Search over pressure for SiGeC (Ima2): the volume per atom should come to 12.694 Å³ within 0.050 Å³. Calculations: r2SCAN, GPAW. Only the settings 0, 3, 6 and 9 GPa are open for runs.

At 0 GPa the calculation gives 13.640 Å³. The last result is too high, and pressure lowers the volume per atom. The next run therefore uses 6 GPa and gives 12.961 Å³.

Drawing a straight line through the last two results gives about 8.4 GPa. 9 GPa is the nearest setting and yields 12.686 Å³. That lies close enough to the target of 12.694 Å³, and the search stops here after three runs.